Out of 8 crystals of two elements, we want the one with a volume per atom of 19.81 Å³, give or take 0.40 Å³. Each candidate gets its own LDA run in the unnamed code.

First, the mean atomic mass. We already have it for all of them:

\begin{tabular}{lrr}
\hline
candidate & structure & mean atomic mass (u) \\
\hline
CuO & P4/mmm & 40 \\
Al2O3 & corundum & 20 \\
Ni3Si & Cu3Au type & 51 \\
LuN & rock salt & 94 \\
CsH & zinc blende & 67 \\
Al2Cu & I4/mmm & 39 \\
Pt3Ge2 & Cmcm & 146 \\
RuBi & rock salt & 155 \\
\hline
\end{tabular}

We look at earlier results for crystals of two elements. Those with a higher mean atomic mass mostly show a larger volume per atom. So we choose with that in mind. The first run is LuN, and it gives 12.61 Å³. That's below the target. We go for a higher mean atomic mass: Pt3Ge2, with 146 u. Result: 15.66 Å³. Below target. Next is RuBi, whose mean atomic mass is higher, at 155 u. We get 19.96 Å³. Good. This is the crystal we wanted.